Finding the biaxial strain in the (0001) plane that gives WMo2 (CdI2 type) a set Fermi velocity

At which biaxial strain in the (0001) plane would the Fermi velocity of WMo2 (CdI2 type) come to 7.679 ×10⁵ m/s, within 0.010 ×10⁵ m/s? We answered this with LDA runs in GPAW. The available runs covered -1, -0.5, 0, +0.5 and +1 % and no other settings.

A first run at 0 % gave 7.621 ×10⁵ m/s.

Too low, with no direction known from one run: the next run was at +0.5 % and gave 7.549 ×10⁵ m/s.

A straight line through the last two runs reached the target at about −0.40 %. The nearest available setting was −0.5 %, which gave 7.679 ×10⁵ m/s.

It was within the tolerance, so the search stopped there.